Finding the pressure at which GaIn3Se2S2 (P3m1) reaches a wanted band gap

This search targets a band gap of 0.474 eV (within 0.007 eV) for GaIn3Se2S2 (P3m1), varying the pressure. All runs use PBEsol+D3(BJ)+SOC in GPAW. We used structures previously relaxed at the PBE+D3(BJ) level. Runs can be performed at 0, 1.5, 3 and 6 GPa, but not at any intermediate setting.

We start at 3 GPa, which gives 0.556 eV. Too high so far. To see which way to move, we add a run at 1.5 GPa, giving 0.488 eV. The trend is right but the step was too short, so we run at 0 GPa and get 0.470 eV. That result meets the target of 0.474 eV within the tolerance, and we stop after three runs.